The task is to find, among 9 crystals that contain aluminium, a crystal whose transverse speed of sound is 3.39 km/s. A deviation of 0.08 km/s is allowed. The calculations use PET-OMAD-S in UPET, one crystal after another. The mean atomic mass is known in advance for each crystal. Here are the values.

```
candidate,structure,mean atomic mass (u)
YSc3Al3N7,R3m,28.8
AlGa2As2N,I-4m2,55.0
TiNb4AlC2,P-6m2,58.8
AlSb,NiAs type,74.4
GaAl3As4,P-43m,56.3
Al3In3P2N4,P3m1,45.3
Sc2AlInN4,P3m1,36.0
Al3In3As5P,Cm,69.2
Sc2AlInN4,C2/m,36.0
```

To choose, we look at earlier results for crystals that contain aluminium. There, a lower transverse speed of sound mostly goes with a higher mean atomic mass. For YSc3Al3N7, the first candidate, we get 5.65 km/s. This is too high. So we pick a crystal with a higher mean atomic mass: TiNb4AlC2, with 58.8 u. It gives 3.41 km/s. This matches the target of 3.39 km/s, so this crystal is the answer.